Screening crystals that contain palladium by density of states near the Fermi level

Among 12 crystals that contain palladium, one with a density of states near the Fermi level of 0.381 states/eV per atom is sought, within 0.040 states/eV per atom. The density of states near the Fermi level comes from PBEsol runs in VASP, one candidate after the other.

Earlier calculations give the volume per atom of each candidate:

| candidate | volume per atom (Å³) |
|---|---|
| CoNi2Pd (R3m) | 11.622 |
| HfCoPdSi2 (Cmme) | 14.147 |
| PdPtGe (Amm2) | 15.003 |
| TiAlPd2 (Heusler) | 14.742 |
| In2Pd (Immm) | 19.284 |
| Zr2FePd3 (R-3m) | 16.249 |
| Au2PdSn2Sb (P-4m2) | 22.687 |
| ZrPdGe2 (Pmc2_1) | 17.297 |
| AuPdSn8 (C222) | 24.212 |
| NaPd3 (I4/mmm) | 15.342 |
| Ni2Pd2SiGe (P-6m2) | 12.834 |
| SrPdPtAs2 (P4/nmm) | 19.538 |

The choice is guided by earlier results for crystals that contain palladium: where the volume per atom is larger, the density of states near the Fermi level is mostly lower.

First: TiAlPd2. Result: 0.852 states/eV per atom. The last result is too high. A larger volume per atom points to SrPdPtAs2 (19.538 Å³), which gives 0.559 states/eV per atom. The last two results, joined by a straight line, reach the target at a volume per atom of about 22.452 Å³. Of those left, Au2PdSn2Sb (22.687 Å³) is closest. It gives 0.426 states/eV per atom. By a straight line through the two latest results, the target lies near a volume per atom of 23.752 Å³. AuPdSn8, at 24.212 Å³, is nearest and gives 0.386 states/eV per atom. This crystal meets the target of 0.381 states/eV per atom, and the search ends after four runs.